Among 11 crystals that contain cadmium, one was sought whose maximum zone-centre phonon frequency without LO shift came to 251.0 cm⁻¹, to within 10.0 cm⁻¹. The candidates were calculated one by one with SevenNet-0, using SevenNet 0.13.0. For each candidate, the bulk modulus was available from previous calculations, as the table shows.

| candidate | structure | bulk modulus (GPa) |
|---|---|---|
| CdSnO3 | R32 | 144 |
| CdPbO3 | R-3 | 107 |
| MnCdTe2 | P3m1 | 35 |
| TaCdSe2 | P-6m2 | 55 |
| LiCdF3 | cubic perovskite | 58 |
| Mg5Cd3S8 | P-4 | 54 |
| Mg3Cd5O8 | Pm | 98 |
| Zn3CdO4 | Cm | 122 |
| Sc2Al3InCd3O12 | Cm | 151 |
| ScInCdO4 | R3m | 135 |
| Mg2ZnCd3Se6 | P2/m | 31 |

Previous results had indicated that, among crystals that contain cadmium, a higher bulk modulus usually meant a higher maximum zone-centre phonon frequency without LO shift, and candidates were chosen with this in view.

The first candidate was Mg5Cd3S8, whose maximum zone-centre phonon frequency without LO shift came out at 343.1 cm⁻¹. As the value was above the target, Mg2ZnCd3Se6 was calculated next, having a lower bulk modulus, 31 GPa. It gave 260.0 cm⁻¹. It was thus the crystal that had been looked for, with a result matching the target of 251.0 cm⁻¹.